The aim was to identify, among 11 crystals of space group P2 that contain tin, a crystal whose volume per atom is 24.9 Å³ to within 0.5 Å³, with each candidate calculated in turn by PET-MAD-S 1.6 in UPET 0.3.1. Each candidate's mean atomic mass, known in advance, is listed below.

| candidate | mean atomic mass (u) |
|---|---|
| GeSn | 95.67 |
| Si10GeSn5 | 59.19 |
| Sn2Pb | 148.21 |
| GaSn2 | 102.38 |
| AuPdSn6Bi2 | 143.36 |
| InSn2 | 117.41 |
| TiSi3Sn2O12 | 31.20 |
| SnSiO4 | 35.13 |
| Si4GeSn3 | 67.64 |
| Sn2Sb | 119.73 |
| Na6WSnO8 | 35.53 |

Among crystals of space group P2 that contain tin, a higher mean atomic mass has mostly gone with a larger volume per atom in earlier results, and the choice of candidates is guided by this.

We began with Sn2Pb, whose volume per atom comes out as 29.3 Å³. The value lies above the target, and the next candidate, InSn2, has a lower mean atomic mass of 117.41 u. It yields 27.4 Å³. On a linear estimate from the two most recent results, the target corresponds to a mean atomic mass near 76.88 u. The closest remaining candidate is Si4GeSn3, at 67.64 u. Its result is 25.6 Å³. On a linear estimate, the target should be met at a mean atomic mass near 48.28 u. Si10GeSn5, with a mean atomic mass of 59.19 u, is the nearest of the remaining crystals and gives 24.5 Å³. With this result, the search has found the crystal it was looking for, after four runs.